# Search over biaxial strain in the (001) plane for a given volume per atom in SrMn7O12 (Im-3)

At which biaxial strain in the (001) plane does the volume per atom of SrMn7O12 (Im-3) reach 10.64 Å³, within 0.01 Å³? This is answered with SevenNet-0 calculations in SevenNet. The accessible settings are limited to -3, -2, -1 and 0 %, and no intermediate values can be run.

Starting at 0 %, the result is 10.71 Å³. Because stretching a crystal usually gives it more volume, a value that is too high indicates which side to search next. The choice is −2 %, giving 10.56 Å³.

Using a straight line through the last two runs, the estimate is about −0.9 %. The nearest setting, −1 %, yields 10.64 Å³. Here the result falls within the tolerance, which concludes the search.